Which share of Sn replaced by Sr brings the volume per atom of SnTe (rock salt) to 30.030 Å³, give or take 0.200 Å³? The answer comes from LDA calculations in Quantum ESPRESSO. At present, the runs are limited to 0, 25, 50, 75 and 100 %.

At 25 %, the starting run gives 31.492 Å³. Too high so far. A single point cannot tell which way the value moves, so another run is made at 50 %, giving 32.774 Å³. Moving in this direction took the value further from the target, so the next run switches sides to 0 %. It gives 30.014 Å³. This is within the tolerance, so the search ends here.